Using vdW-DF-cx in SIESTA 5.4.2, we calculate the effective electron mass of 12 crystals that contain cadmium one by one until we find an effective electron mass of 0.147 mₑ within 0.010 mₑ. Before starting, it helps to collect what earlier calculations tell us about the minimum direct gap of each candidate:

```
candidate,minimum direct gap (eV)
ZnCdSeS (R3m),1.2
Cd4P6ICl (C2),1.5
MgZn2CdO4 (Amm2),0.8
TiCdCl2O2 (Pmm2),2.1
Sc4ZnCdO8 (F-43m),3.1
Cd2I3Cl (R-3m),1.9
Cd2TeSe (Cm),0.6
Mg2ZnCdS4 (Cm),2.2
Mg3Zn2CdO6 (Pm),1.3
ZnCdSnO4 (Pmma),0.4
BeCdSeS (P3m1),1.0
Mg4ZnCdAs4 (Pm),0.5
```

Earlier results for crystals that contain cadmium show that those with a larger minimum direct gap mostly have a larger effective electron mass. We use this to decide which candidate to try next.

We start with Cd2I3Cl and obtain 0.421 mₑ. The value exceeds the target. Next is BeCdSeS, with a smaller minimum direct gap, namely 1.0 eV. The calculation gives 0.151 mₑ. That makes it the crystal we set out to find.